Finding the pressure that gives Al3B5N8 (Pmm2) a chosen minimum direct gap

The task is to find the pressure at which Al3B5N8 (Pmm2) has a minimum direct gap of 2.883 eV, within 0.020 eV, using rev-vdW-DF2 in VASP. Calculations are available only at 0, 1.5, 3, 4.5 and 6 GPa.

At 0 GPa, the first run gives 2.624 eV. Too low at the end of the range: the first run leaves only one side to search. Running 1.5 GPa next gives 2.759 eV.

A straight line through the last two runs reaches the target at about 2.9 GPa. The nearest available setting, 3 GPa, gives 2.873 eV. This is within the tolerance, so the search ends after three runs.